## Screening of crystals of space group I4/mmm that contain selenium for a target basal-plane product of resistivity and mean free path

Target: a basal-plane product of resistivity and mean free path of 16.459 ×10⁻¹⁶ Ω m², within 0.300 ×10⁻¹⁶ Ω m², among 8 crystals of space group I4/mmm that contain selenium. Each candidate is calculated separately with PBEsol in VASP 6.6.1. Earlier calculations give the following values of the volume per atom for the candidates.

```
candidate  volume per atom (Å³)
KNi2Se2                   19.27
TlNi2Se2                  19.08
KCu2Se2                   20.74
TlCu2Se2                  20.18
KCo2Se2                   18.90
TlCo2Se2                  18.84
RbSe2                     32.71
AlCu2Se2                  17.21
```

Among crystals of space group I4/mmm that contain selenium, a larger volume per atom mostly goes with a larger basal-plane product of resistivity and mean free path, according to earlier results. The choice of the next candidate follows this trend.

The first candidate is KCo2Se2. Its basal-plane product of resistivity and mean free path comes out as 12.512 ×10⁻¹⁶ Ω m². Too low. Moving to a larger volume per atom, KCu2Se2 (20.74 Å³) is calculated next and gives 17.554 ×10⁻¹⁶ Ω m². A straight line through the last two results puts the target at a volume per atom of about 20.34 Å³. Of the remaining candidates, TlCu2Se2 comes nearest (20.18 Å³). It gives 16.261 ×10⁻¹⁶ Ω m². With a deviation from 16.459 ×10⁻¹⁶ Ω m² inside the tolerance, this crystal is the one sought.